This section searches 11 crystals that contain copper for a formation energy of 0.3980 eV/atom, with a tolerance of 0.0400 eV/atom. The formation energy of each candidate is computed in turn with VASP 6.6.1 at the PBEsol level. For all candidates the mean atomic mass is known in advance. The values are:

```
candidate     structure  mean atomic mass (u)
La4NiCuO8          Cmmm                  57.6
Cr2CuS4          spinel                  42.3
ZnCuTe2          P4/mmm                  96.0
Co2NiCu            Imm2                  60.0
FeCoCuPb          F-43m                  96.4
Co5Ni2Cu           P3m1                  59.4
Al7Cu             P-6m2                  31.6
ZrTiCu2            Amm2                  66.5
NiCu2Ir            P4mm                  94.5
CoCu3              Cmcm                  62.4
CoCuPt     half-Heusler                 105.9
```

The choice was guided by earlier results for crystals that contain copper, in which a higher mean atomic mass mostly comes with a higher formation energy. The search begins with NiCu2Ir, which gives 0.0749 eV/atom. Too low a value calls for a higher mean atomic mass. The next candidate, CoCuPt with 105.9 u, gives 0.5232 eV/atom. A straight line through the last two results puts the target at a mean atomic mass of about 102.7 u. Of the crystals left, FeCoCuPb comes nearest, at 96.4 u, and gives 0.3988 eV/atom. This crystal is therefore the one that was looked for.